This section looks at the minimum direct gap of HfTiO4 (I-4m2). We look for the biaxial strain in the (001) plane where it equals 2.47 eV, within 0.01 eV. All runs use PBE in SIESTA. Only the following settings are possible for the runs: -0.75, 0, +0.75 and +1.5 %.

At -0.75 %, the first run gives 2.51 eV. The search started at one end of the range, and the result was too high. That leaves only the settings on one side. I chose +0.75 % for the next run. The result was 2.43 eV. We draw a straight line through the last two results. It meets the target at about 0.00 %. So we run at 0 %, the closest available setting, and get 2.46 eV. That is close enough to the target of 2.47 eV. The search stops here.

Here are all the runs, from first to last.

\begin{tabular}{lr}
\hline
strain (\%) & minimum direct gap (eV) \\
\hline
-0.75 & 2.51 \\
0.75 & 2.43 \\
0 & 2.46 \\
\hline
\end{tabular}